# Finding the strain along [100] under uniaxial stress that gives HgCdTe2 (P-4m2) a chosen volume per atom

Our goal: tune the strain along [100] under uniaxial stress until the volume per atom of HgCdTe2 (P-4m2) comes to 34.22 Å³, to within 0.02 Å³. Each run is a PBEsol calculation done in VASP. Keep in mind that runs are possible only at -2, -1, 0, +1 and +2 %, and at no other setting.

Starting at 0 %, we get 34.43 Å³.

The result is too high. It helps to recall that stretching a crystal usually gives it more volume. Following that, we try -2 %, which gives 34.21 Å³. That falls within the tolerance, so we are done.